We sought the number of layers at which the minimum direct gap of InS (R-3m) reaches 0.711 eV, within 0.040 eV, using rVV10 calculations in VASP 6.6.1. Runs can be carried out only at 1, 2, 3 and 4 layers, with no intermediate settings.

We began at 2 layers, which yields 1.062 eV.

Being too high, this value called for a second run to establish the direction, and at 4 layers we find 0.697 eV. This agrees with the target of 0.711 eV within the tolerance, and the search therefore ends here.